## Lattice parameter a of Ba2SrHf3O9 (P4/mmm) as a function of pressure

A series of CHGNet 0.3.0 calculations with the chgnet package was used to identify the pressure at which the lattice parameter a of Ba2SrHf3O9 (P4/mmm) comes to 4.170 Å, within 0.002 Å. Calculations are available only at the following settings: 0, 1.5, 3, 4.5 and 6 GPa.

An initial calculation at 6 GPa yields 4.136 Å. Because pressure usually shortens the lattice parameters, a value that is too low indicates on which side the target lies. The next run was therefore made at 4.5 GPa and yielded 4.147 Å. A linear estimate from the last two results places the target near 1.4 GPa. At the closest available setting, 1.5 GPa, we obtain 4.171 Å. This agrees with the target of 4.170 Å within the tolerance, and the search ends after three runs.